Which of these 9 films with (11-20) faces has an ionisation energy of 5.095 eV, within 0.050 eV? Each candidate is calculated in turn, with optB88-vdW in VASP. Structures: relaxed first with PBE, a separate method.

The table lists the band gap of each candidate. The values come from earlier calculations.

```
candidate,crystal structure,film,band gap (eV)
AlInP2(11-20),–,"8 Å, P at the surface",1.5
CaAl2Si2(11-20),–,"8 Å, Ca at the surface",0.4
SnPbSeS(11-20),R3m,4.3 Å,1.3
Ge3C(11-20),P3m1,7.3 Å,0.2
GeSnSe2(11-20),R3m,6.2 Å,0.6
BaHfBiSb(11-20),R3m,4.4 Å,0.8
GeSnTeSe(11-20),R3m,4.2 Å,1.0
SrCaAl4Si4(11-20),–,"8 Å, Sr at the surface",0.4
Al2In2SbP3(11-20),–,"8 Å, Sb at the surface",1.4
```

The choice rests on earlier results for films with (11-20) faces. In these, the band gap and the ionisation energy mostly rise together.

For AlInP2(11-20), the first candidate, the calculation gives 5.749 eV.

The last result is too high. So a crystal with a smaller band gap is next: GeSnTeSe(11-20), with 1.0 eV. It gives 5.102 eV.

This crystal matches the target 5.095 eV. The search stops after two runs.